Among 16 crystals of space group R3m, one with a shear modulus of 47.56 GPa within 1.00 GPa is sought. MACE-MPA-0 calculations in MACE, one candidate at a time. The volume per atom of the candidates, from earlier calculations:

<table>
<tr><th>candidate</th><th>volume per atom (Å³)</th></tr>
<tr><td>GaBAsP</td><td>17.211</td></tr>
<tr><td>Al4GaSb5</td><td>29.888</td></tr>
<tr><td>Ga8As4P3N</td><td>20.968</td></tr>
<tr><td>Zn4Cd3HgSe8</td><td>26.927</td></tr>
<tr><td>InAu2Sn2Pb</td><td>26.633</td></tr>
<tr><td>YCuSeO</td><td>18.265</td></tr>
<tr><td>InFeCo4NiSb</td><td>13.056</td></tr>
<tr><td>Ge4TeS3</td><td>25.467</td></tr>
<tr><td>AlCu2Ag2</td><td>15.214</td></tr>
<tr><td>BaTiO3</td><td>13.483</td></tr>
<tr><td>MgAlGaSe4</td><td>24.591</td></tr>
<tr><td>Al2Ga3As2N3</td><td>15.387</td></tr>
<tr><td>YTaWMo3</td><td>18.369</td></tr>
<tr><td>Si5Ge4C</td><td>19.560</td></tr>
<tr><td>Ge4Te3Se</td><td>27.331</td></tr>
<tr><td>AlGa2InSb4</td><td>31.330</td></tr>
</table>

Earlier results for crystals of space group R3m show that a larger volume per atom mostly goes with a lower shear modulus. This guides the choice of candidates.

1. First candidate: AlGa2InSb4, 22.87 GPa.
2. Below the target, so a smaller volume per atom is tried next. Ga8As4P3N, at 20.968 Å³, gives 36.68 GPa.
3. Since the target is undershot, the next candidate is GaBAsP, whose volume per atom is smaller at 17.211 Å³, and it returns 47.92 GPa.

Close enough to 47.56 GPa, so this is the crystal sought.